**Determination of the biaxial strain in the (001) plane that gave Al2Ga3As5 (I-4m2) the wanted volume per atom**

Calculations with PBEsol in VASP were run to find the biaxial strain in the (001) plane that brought the volume per atom of Al2Ga3As5 (I-4m2) to 23.241 Å³ within 0.050 Å³. Runs were possible only at -2, -1, 0, +1 and +2 %.

The first run, at -1 %, gave 22.542 Å³. It was known that stretching a crystal usually gives it more volume. As the current value was too low, the search moved to +1 %, which gave 23.019 Å³. A straight line through the last two runs reached the target at about +1.9 %. The nearest available setting was +2 %, which gave 23.244 Å³. This was within the tolerance, and the search ended after three runs.